### Setting the transverse strain of ZrSnS4 (P2/m) by strain along [001] under uniaxial stress

The target is a transverse strain of -0.477 % for ZrSnS4 (P2/m), within 0.060 %. To find the strain along [001] under uniaxial stress that gives it, runs with LDA in CP2K were made. Only the following settings are available for the runs: -2, -1, +1 and +2 %.

The first run, at +1 %, gives -0.257 %.

So far the value is too high. Since a crystal that is stretched in one direction usually shrinks across it, the next setting lies on the side that corrects this, and +2 % gives -0.512 %.

With -0.512 % at +2 %, the target of -0.477 % is met after two runs.

About +1.86 % would give exactly -0.477 %, interpolating between the runs.